The search covers 12 crystals that contain niobium and looks for a Debye temperature of 420.53 K ± 9.00 K. Each candidate gets its own PBEsol calculation in VASP. Earlier calculations supply the mean nearest-neighbour distances listed here for all candidates.

```
candidate           mean nearest-neighbour distance (Å)
Nb3V (Pmma)                                      2.6980
ScNbO4 (P2/c)                                    1.9401
SrCaNb2O6 (P4/mmm)                               2.1593
NbCu3S4 (P-43m)                                  2.3158
TaNbAs4 (Cm)                                     2.5965
TaNb2Ru3 (P4/mmm)                                2.6980
NbAl3Ni2 (P4/mmm)                                2.5311
LiTaNbAgO6 (R3)                                  1.9790
TaNb2CN2 (P3m1)                                  2.2135
Nb3AlCu2 (P4/mmm)                                2.7360
Nb3Cu (Cmmm)                                     2.6886
NbPtSi (Pnma)                                    2.4760
```

Among crystals that contain niobium, earlier results show that a larger mean nearest-neighbour distance mostly goes with a lower Debye temperature. This guides the choice.

The first candidate is Nb3AlCu2, with a Debye temperature of 396.53 K. Since the value is too low, we choose Nb3V, whose mean nearest-neighbour distance is smaller at 2.6980 Å. Its result is 274.80 K. The result for Nb3V moves away from the target, against the rule of thumb, so the mean nearest-neighbour distance does not decide everything. Since the value is too low, we choose NbCu3S4, whose mean nearest-neighbour distance is smaller at 2.3158 Å. Its result is 311.49 K. That is too low, so the next candidate has a smaller mean nearest-neighbour distance: LiTaNbAgO6, at 1.9790 Å. It gives 416.39 K. The search stops at LiTaNbAgO6: its value of 416.39 K meets the target.